Question: at which pressure does the minimum optical phonon frequency of SiO2 (P3_121) reach 135.2 cm⁻¹, within 1.0 cm⁻¹? I answer it with PBEsol calculations in VASP. The settings available to me are 0, 3, 6 and 9 GPa, and no others.

The first setting I try is 0 GPa. Result: 121.5 cm⁻¹.

My first run was at one end of the range of settings, and its value came out too low. That leaves only settings on one side, so I ran 3 GPa next. It gives 134.8 cm⁻¹.

That is within the tolerance. At 3 GPa the value is 134.8 cm⁻¹, reached after two runs.